Using Quantum ESPRESSO 7.5 and PBEsol, we look for the strain along [110] under uniaxial stress at which the calculated mean nearest-neighbour distance of InP (zinc blende) equals 2.5444 Å, allowing a deviation of 0.0004 Å. The set of possible settings is fixed: runs can be made at -2.4, -1.2, 0, +1.2 and +2.4 %, but not at any other value.

We begin with a run at +2.4 %, which gives 2.5454 Å. Our current result is too high, and we know that stretching a crystal usually moves its atoms apart. This tells us which side of the range to search, and the next run, with 0 %, gives 2.5434 Å. The linear estimate based on the last two runs is about +1.2 %. Since +1.2 % is the nearest setting we have, we run there and find 2.5445 Å. Since the value now falls within the tolerance, no further runs are needed, and the search finishes after three runs.

The runs discussed so far are summarised below, in the sequence in which they were performed.

| strain (%) | mean nearest-neighbour distance (Å) |
|---|---|
| 2.4 | 2.5454 |
| 0 | 2.5434 |
| 1.2 | 2.5445 |